Target: a band gap of 6.448 eV for SiO2 (P1), within 0.007 eV. Setting: biaxial strain in the (001) plane. Method: PBEsol in GPAW 26.7.0. Calculations are available only at -0.75, 0, +0.75 and +1.5 %.

We start at +1.5 %. This gives 6.336 eV. The search began at an end of the available settings. That result falls short of the target. The next candidate is +0.75 %, on the only side left. It yields 6.400 eV. A straight line through the last two runs reaches the target at about +0.19 %. The nearest available setting is 0 %. It gives 6.453 eV. This value is close enough to 6.448 eV. The search is complete after three runs.

The table below lists all runs in the order in which they were made.

<table>
<tr><th>strain (%)</th><th>band gap (eV)</th></tr>
<tr><td>1.5</td><td>6.336</td></tr>
<tr><td>0.75</td><td>6.400</td></tr>
<tr><td>0</td><td>6.453</td></tr>
</table>